This entry searches 13 crystals that contain cadmium for one with a Debye temperature of 233.4 K, allowing 6.0 K. I calculate candidates in turn with r2SCAN, using VASP 6.6.1. Below, the candidates are listed with their volume per atom, taken from earlier calculations.

| candidate | structure | volume per atom (Å³) |
|---|---|---|
| Cd3BN3 | P4/mmm | 13.551 |
| CdHgSeS | Pmm2 | 27.505 |
| CdHg4Se5 | Imm2 | 29.540 |
| CdPbP2 | I-42d | 27.073 |
| Cd2HgS3 | P3m1 | 25.723 |
| Cd4Se3S | P-43m | 28.008 |
| Cd2Si2SbAs3 | C2 | 25.485 |
| CdPb2Se3 | P-3m1 | 27.211 |
| GaInCdSiAs4 | I-4 | 24.714 |
| AlCdAgHgTe4 | I-4 | 32.987 |
| MgCdO2 | P3m1 | 14.064 |
| Cd4TeSe3 | Pmm2 | 30.397 |
| CdO | zinc blende | 16.523 |

The choice is guided by earlier results for crystals that contain cadmium. In these, crystals with a larger volume per atom mostly have a lower Debye temperature.

1. The calculation for MgCdO2, the first candidate, gives 345.8 K.
2. The result is above the target. I turn to a crystal with a larger volume per atom, GaInCdSiAs4 (24.714 Å³), which gives 299.4 K.
3. Since the value is too high, a larger volume per atom is needed. Cd4TeSe3 has 30.397 Å³ and gives 176.3 K.
4. A straight line through the last two results puts the target at a volume per atom of about 27.761 Å³. Of those left, Cd4Se3S comes nearest (28.008 Å³). It gives 190.7 K.
5. Too low, so I pick Cd2Si2SbAs3, whose volume per atom is smaller at 25.485 Å³. Its result is 281.3 K.
6. A linear estimate from the last two results gives a volume per atom of about 26.819 Å³. The closest remaining candidate is CdPbP2 (27.073 Å³). Its result is 235.0 K.

So this is the crystal that fits the target of 233.4 K. The search ends after six runs.